At what share of In replaced by Al does the formation energy of In6AsP5 (R3) equal -0.3680 eV/atom to within 0.0200 eV/atom? This is determined by PET-OMAD-S calculations in UPET. Runs can be performed at 0, 16.7, 50, 83.3 and 100 %, and at no other setting.

Run 1: at 16.7 %, result -0.2508 eV/atom. Since the result lies above the target and one run fixes no direction, a further run is made at 50 %. It yields -0.3598 eV/atom. The result lies within the tolerance, so the search ends here.